Finding the pressure that gives ZrHf2Se4S2 (Cm) a chosen volume per atom

The target is a volume per atom of 23.09 Å³ for ZrHf2Se4S2 (Cm), with a tolerance of 0.20 Å³. Runs with r2SCAN+D3(BJ) in VASP are made at different values of the pressure until it is met. Calculations are available only at 0, 2, 4 and 8 GPa.

A first run at 0 GPa gives 24.31 Å³. So far the value is too high. The relevant fact is that pressure lowers the volume per atom. Accordingly, 2 GPa is tried next. Its result is 23.05 Å³. This lies within the tolerance of the target, and the search ends.